What strain along [111] under uniaxial stress gives TiN (rock salt) the volume per atom we want?

At which strain along [111] under uniaxial stress does the volume per atom of TiN (rock salt) reach 9.479 Å³, give or take 0.006 Å³? Calculations with r2SCAN in the unnamed plane-wave code can answer that. The possible settings are 0, +0.8, +1.6 and +2.4 %. Runs at other values are not an option.

We start at +1.6 % and get 9.554 Å³. With the current value too high, we can use a simple physical fact. Stretching a crystal usually gives it more volume. Following this, the search moves to +0.8 % and obtains 9.516 Å³. The linear estimate from the last two runs is about +0.02 %. The nearest setting to that is 0 %, and the run there gives 9.479 Å³. This is close enough to the target of 9.479 Å³, and the search stops.